# Screening crystals that contain indium for a target transverse speed of sound

Problem: find a crystal among 10 crystals that contain indium with a transverse speed of sound of 2.08 km/s, within 0.05 km/s. Method: calculate the transverse speed of sound with r2SCAN+D3(BJ) in VASP 6.6.1, candidate by candidate. The volume per atom of the candidates, from earlier calculations, is as follows.

| candidate | structure | volume per atom (Å³) |
|---|---|---|
| InAs | zinc blende | 28.087 |
| In2SbAs | P-4m2 | 31.340 |
| AlIn3N4 | P-43m | 14.017 |
| Al3InSb2As2 | Amm2 | 26.999 |
| AlGaIn2Sb4 | Pmm2 | 31.591 |
| InBN2 | P-4m2 | 9.944 |
| AlGaIn2Sb4 | P3m1 | 31.677 |
| LaIn3 | Cu3Au type | 26.555 |
| InAlSb2 | P3m1 | 31.764 |
| In3As2P | Imm2 | 27.153 |

Earlier results for crystals that contain indium show that those with a larger volume per atom mostly have a lower transverse speed of sound. This guides the choice.

The search starts with AlIn3N4, which gives 3.27 km/s.

To bring the value down, we pick a crystal whose volume per atom is larger: In3As2P, at 27.153 Å³. The result is 2.40 km/s.

This is too high, so the next candidate should have a larger volume per atom: In2SbAs, with 31.340 Å³. It gives 2.08 km/s.

This is the crystal we were looking for, so the search ends here.